## Picking out a crystal with the right minimum direct gap from crystals of four elements

The task is to pick, from 9 crystals of four elements, a crystal whose minimum direct gap is 4.540 eV, give or take 0.200 eV. Each candidate is calculated in turn with r2SCAN+D3(BJ), using the unnamed code. Here are the candidates together with their formation energies, taken from earlier calculations.

\begin{tabular}{lrr}
\hline
candidate & structure & formation energy (eV/atom) \\
\hline
H5C5SN3 & P-1 & -0.031 \\
BaBiClO2 & Cmcm & -2.291 \\
SiGeSn2O8 & P2/m & -2.065 \\
H4C9SN2 & C2/m & 0.079 \\
KLaHf2O6 & I-42m & -3.569 \\
La2SeCl2F2 & R-3m & -3.384 \\
WMoTe2Se2 & P-6m2 & -0.388 \\
YSc2InN4 & I-4m2 & -1.587 \\
SiH9C3Cl & P2\_1/m & -0.390 \\
\hline
\end{tabular}

When we choose among the candidates, a pattern from earlier results helps. In crystals of four elements, those with a higher formation energy mostly have a smaller minimum direct gap. We begin the search with SiGeSn2O8. The result is 2.427 eV. Since the value is too low, a crystal with a lower formation energy is chosen next. This is KLaHf2O6, with -3.569 eV/atom, and it gives 4.678 eV. That is within the tolerance, which means we have found the crystal we wanted.